Among 14 crystals of space group Pmma, I looked for one with a formation energy of -2.6413 eV/atom, within 0.1000 eV/atom, calculating the formation energy with PBE in CP2K 2026.2 for one candidate at a time. For all candidates the mean atomic mass was already available, as follows:

| candidate | mean atomic mass (u) |
|---|---|
| WGeO5 | 48.1 |
| ZrTiGe2 | 71.1 |
| LaLuAl2O6 | 46.4 |
| NbIr | 142.6 |
| NbAlO4 | 30.6 |
| ZrNbCu2 | 77.8 |
| ZrTaCu2 | 99.8 |
| NbAg | 100.4 |
| Ti2TaVMo2 | 86.6 |
| VNiMo2Si2 | 59.6 |
| HfRuSi2 | 83.9 |
| NbHg | 146.7 |
| LaAl4Co | 51.0 |
| Co2CuGe2 | 65.3 |

To choose the next candidate, I relied on earlier results for crystals of space group Pmma: those with a higher mean atomic mass mostly show a higher formation energy.

I began with ZrTaCu2, whose formation energy came out as 0.0407 eV/atom.

As the value was too high, I moved to NbAlO4, whose mean atomic mass of 30.6 u is lower. It gave -2.6758 eV/atom.

This crystal is therefore the one sought, found after two runs.